The question was which of 11 crystals of three elements reaches an elastic constant C33 of 121 GPa within 9 GPa, and we answered it by calculating one candidate at a time with SevenNet-l3i5 in SevenNet 0.13.0. Earlier calculations provide the mean nearest-neighbour distance for the candidates, as summarised in the table.

\begin{tabular}{lrr}
\hline
candidate & structure & mean nearest-neighbour distance (Å) \\
\hline
TaWGe & I4mm & 2.735 \\
Ce2CuO4 & I4/mmm & 2.205 \\
Cd5Se4S & R3m & 2.652 \\
ScAuO2 & R-3m & 2.092 \\
MnFe2Ni9 & P-3m1 & 2.474 \\
ScInO3 & R32 & 2.119 \\
CuAu2Sn3 & R-3c & 2.736 \\
Ga4BiSb3 & P-4m2 & 2.696 \\
Al2InAs3 & P3m1 & 2.517 \\
ZnHgSe2 & P3m1 & 2.557 \\
MnCoNi6 & P4/mmm & 2.486 \\
\hline
\end{tabular}

Earlier results for crystals of three elements show that those with a larger mean nearest-neighbour distance mostly have a lower elastic constant C33, which guides the choice among these candidates.

The first candidate is MnCoNi6, whose elastic constant C33 comes out as 248 GPa.

The value is above the target, and the next candidate therefore has a larger mean nearest-neighbour distance. For CuAu2Sn3, with 2.736 Å, the result is 115 GPa.

This lies within the tolerance around the target of 121 GPa, so this crystal is the one sought, found after two runs.